Calculations with PBE+D3 in CP2K 2026.2 were used to find at which biaxial strain in the (0001) plane the band gap of LaAlO3 (R-3c) came to 3.985 eV, within 0.004 eV. Structural relaxation had been carried out earlier with a different method, LDA. The available settings were limited to 0, +1, +2 and +3 %, and no runs were made at other values.

At 0 %, the starting point, the result was 3.938 eV. The first run, at an extreme setting, had fallen short of the target. With only one direction open, +2 % came next. Its result was 4.009 eV.

From the last two runs, a linear estimate placed the target at roughly +1.3 %. The nearest setting available was +1 %, which gave 3.985 eV. This met the tolerance, and the search stopped after three runs.